Choosing the strain along [0001] under uniaxial stress for HfRhGe (P-62m) to reach a set density of states near the Fermi level

For HfRhGe (P-62m), the aim is a density of states near the Fermi level of 0.537 states/eV per atom within 0.005 states/eV per atom. The strain along [0001] under uniaxial stress is varied, and each setting is calculated with r2SCAN in GPAW. The available settings for this search are -2, -1, 0, +1 and +2 %, so the answer has to be taken from these alone.

The initial setting is 0 %, and it gives 0.579 states/eV per atom. That result is too high. To see which direction lowers it, a second run is made at +2 %, giving 0.523 states/eV per atom. The target lies between the results at 0 % and +2 %, so the next run is at +1 %, between them. It gives 0.550 states/eV per atom. No available setting meets the tolerance. The neighbouring settings +1 % and +2 % give results on either side of the target of 0.537 states/eV per atom, but neither is close enough. The closer of the two is +1 %, at 0.550 states/eV per atom. A straight line between the two results reaches the target at about +1.5 %.